Among 10 crystals that contain mercury, one with a mean nearest-neighbour distance of 2.536 Å, within 0.020 Å, is sought. Calculations with r2SCAN+rVV10 in the unnamed code are run one candidate at a time. For each candidate, the known mean atomic mass is shown in the table.

| candidate | structure | mean atomic mass (u) |
|---|---|---|
| HgPbS2 | P-6m2 | 118.0 |
| Cd4HgTe5 | I-4 | 128.8 |
| HgP4 | P2_1/c | 64.9 |
| HgPbTe2 | P3m1 | 165.7 |
| HgPbSe2 | P3m1 | 141.4 |
| CdHgS2 | P3m1 | 94.3 |
| Ca3HgO4 | P4/mmm | 48.1 |
| HgPbS2 | P3m1 | 118.0 |
| HgPbS2 | I4/mcm | 118.0 |
| Hg2PbSe2S | P-3m1 | 133.1 |

Among crystals that contain mercury, a higher mean atomic mass mostly goes with a larger mean nearest-neighbour distance. This follows from earlier results and guides the search.

We start with Hg2PbSe2S, which gives 2.850 Å.

The value exceeds the target. CdHgS2, whose mean atomic mass is lower at 94.3 u, is calculated next. It gives 2.540 Å.

The value fits the target within the tolerance. The search ends after two runs.